Effect of pressure on the lattice parameter a of Tb (hcp)

Target: a lattice parameter a of 3.3996 Å for Tb (hcp), within 0.0090 Å. Setting varied: pressure. Method: PBEsol in VASP. Only the settings 0, 2, 4 and 6 GPa can be used here, so any value in between has to be judged from these runs.

We start at 0 GPa. This gives 3.4672 Å. At this point the result is too high. It is known that pressure usually shortens the lattice parameters. Following that, the next run uses 4 GPa, and the value there is 3.3423 Å. Fitting a straight line to the last two runs gives about 2.2 GPa. The nearest available setting, 2 GPa, yields 3.4004 Å. That meets the target within the tolerance, which ends the search after three runs.